Question: at which biaxial strain in the (110) plane does the volume per atom of TaW3 (Pm-3n) reach 16.45 Å³, within 0.03 Å³? Calculations with PBEsol in GPAW answer it. Runs are available only at -2, -1, 0, +1 and +2 %.

First run: −1 %, giving 16.28 Å³.

So far the value is too low. The search moves to 0 % because stretching a crystal usually gives it more volume. Result: 16.44 Å³.

That is close enough to 16.45 Å³. Search done after two runs.